## Which biaxial strain in the (0001) plane gives ZnO (wurtzite) the wanted volume per atom

This search looks for the biaxial strain in the (0001) plane at which the volume per atom of ZnO (wurtzite) comes to 12.11 Å³, within 0.02 Å³, using PBEsol in VASP. The search is limited to the settings 0, +1.2, +2.4 and +3.6 %.

The search begins at 0 %, with a result of 11.86 Å³. The value so far is too low. Since stretching a crystal usually gives it more volume, the search moves to +2.4 %, which gives 12.12 Å³.

The run at +2.4 % gives 12.12 Å³, which meets the target of 12.11 Å³. The search takes two runs. By interpolation, the runs give about +2.31 % as the setting for exactly 12.11 Å³.